### Crystals that contain zirconium: screening for a given band gap

The question is which of 10 crystals that contain zirconium has a band gap of 3.8 eV, within 0.2 eV. I calculated candidates one at a time using LDA in Quantum ESPRESSO. Structure relaxation was done earlier with r2SCAN, and I kept those structures here.

This table gives the mean atomic mass of each candidate, known before the search.

```
candidate          mean atomic mass (u)
Zr3Te2Se (Cmcm)                  101.31
KLaZrHfO6 (I-4)                   54.37
ZrMoSi (Fmmm)                     71.75
ZrHfTiN3 (I4mm)                   59.93
Zr2AgC (P6_3/mmc)                 75.58
Zr2HfTiO8 (C222)                  44.73
NaLaZr2O6 (Pmma)                  44.03
PbZrO3 (Amm2)                     69.28
ZrGeO4 (I4_1/a)                   37.98
ZrTiSi2 (Pmm2)                    48.82
```

The choice follows a trend seen earlier among crystals that contain zirconium, where a higher mean atomic mass mostly goes with a smaller band gap.

The first candidate is Zr3Te2Se, and its band gap comes out as 0.0 eV. That is too low, so next is a crystal with a lower mean atomic mass: ZrHfTiN3, with 59.93 u. It gives 0.0 eV. To bring the value up I chose ZrGeO4, with a lower mean atomic mass (37.98 u). It gives 3.9 eV. That is close enough to 3.8 eV, so the search ends with this crystal.